For KTi2BiO6 (P4/mmm), the pressure is sought that gives a volume per atom of 11.526 Å³ to within 0.030 Å³. Each setting is evaluated with PET-OMat-S in UPET 0.3.1. Calculations are available only at 0, 2.5, 5 and 10 GPa, so the question can be answered only for these settings.

For the first run, at 0 GPa, the value obtained is 12.152 Å³. Given that pressure lowers the volume per atom, and that the present value is too high, the setting 2.5 GPa follows. Its result is 11.977 Å³.

Drawing a straight line through the two most recent results puts the target near 8.9 GPa. The closest setting that can be used, 10 GPa, yields 11.525 Å³. The target is reached at 10 GPa, which gives 11.525 Å³. In total, three runs were made.